The goal is to find the share of Te replaced by S that gives Cd4TeSe3 (Cm) a band gap of 0.51 eV, within 0.01 eV. Calculations with PBE in VASP 6.6.1 are used for this. Results can be computed for 0, 33.3, 66.7 and 100 %, but not for any other setting.

I started at 100 %. This gives 0.61 eV.

A value above the target at the end of the range leaves only one direction open. The run with 66.7 % comes next and gives 0.59 eV.

The direction of the last step was correct. It was just too small. A run further on, at 33.3 %, gives 0.51 eV.

This is within the tolerance. The search is complete.

The runs described so far are listed below. The first run is at the top.

\begin{tabular}{lr}
\hline
share replaced (\%) & band gap (eV) \\
\hline
100 & 0.61 \\
66.7 & 0.59 \\
33.3 & 0.51 \\
\hline
\end{tabular}